We want to find, among 14 crystals that contain zinc, a crystal with a mean nearest-neighbour distance of 2.507 Å, allowing 0.030 Å either way. The mean nearest-neighbour distance is calculated one candidate after another with SevenNet-0 in SevenNet.

Before any calculation, the mean atomic mass of all candidates is known. It is listed below.

\begin{tabular}{lr}
\hline
candidate & mean atomic mass (u) \\
\hline
Zn2PdPt (Pmmm) & 108.06 \\
Zn5Cd3Se3S5 (Cm) & 66.33 \\
Zn3GeO4 (P3m1) & 41.60 \\
ZnCd6Hg3Te8Se2 (C2) & 126.02 \\
BaZnF4 (Cmc2\_1) & 46.45 \\
TaMnZnAl9 (P-6m2) & 45.34 \\
Zn2TeSe (P-6m2) & 84.33 \\
Zn4AlInO7 (P6\_3/mmc) & 39.64 \\
MgZn2O3 (Pmm2) & 33.84 \\
MgZn3Se4 (R3m) & 67.04 \\
MgSc4ZnN4F4 (F-43m) & 28.68 \\
Mg2Zn2CdO5 (Imm2) & 37.18 \\
MnZn4 (Im-3m) & 63.29 \\
Mg3ZnS2O2 (Cmmm) & 29.30 \\
\hline
\end{tabular}

Earlier results for crystals that contain zinc show that those with a higher mean atomic mass mostly have a larger mean nearest-neighbour distance, and we use this to guide the choice among the candidates.

The first candidate is MgSc4ZnN4F4, and its mean nearest-neighbour distance comes out as 2.072 Å.

That falls short, so we pick a candidate with a higher mean atomic mass, namely MgZn3Se4 (67.04 u), which yields 2.496 Å.

This is the crystal we were looking for, and it took two runs to find it.